Let me now determine at which strain along [010] under uniaxial stress the volume per atom of Sc4In3N7 (C2/m) equals 12.337 Å³ to within 0.010 Å³. I calculate it with SevenNet-l3i5, running SevenNet 0.13.0. Keep in mind that the only settings I am able to compute are -2, -1, 0, +1 and +2 %.

At 0 % I obtain 12.218 Å³. I have a value that is too low. Because stretching a crystal usually gives it more volume, the next setting to try is +2 %, and it yields 12.334 Å³. This is close enough to the target of 12.337 Å³, and the search ends after two runs.